We search 9 crystals that contain magnesium for a minimum direct gap of 0.796 eV, allowing 0.080 eV. The minimum direct gap of each candidate is computed separately with WC in Elk 10.4.9. The crystal structures had been relaxed with PBEsol before these calculations. The table below lists the mean atomic mass of each candidate, which is already known:

| candidate | mean atomic mass (u) |
|---|---|
| KMgP (P4/nmm) | 31.46 |
| MgZnO2 (P-6m2) | 30.42 |
| LiMgBi (half-Heusler) | 80.08 |
| MgCd2Te2Se (P3m1) | 97.22 |
| MgHgSe2 (P-4m2) | 95.71 |
| MgZnSe2 (R3m) | 61.91 |
| MgZnO2 (P4/mmm) | 30.42 |
| LiMgN (half-Heusler) | 15.08 |
| MgCdS2 (P3m1) | 50.21 |

For crystals that contain magnesium, earlier results link a higher mean atomic mass to a smaller minimum direct gap in most cases. Candidates are picked with this in mind. The first candidate is MgZnSe2, and its minimum direct gap comes out as 1.526 eV. The result exceeds the target. We move to a higher mean atomic mass and take MgCd2Te2Se (97.22 u), which yields 0.804 eV. The result is close enough to 0.796 eV, and this crystal completes the search.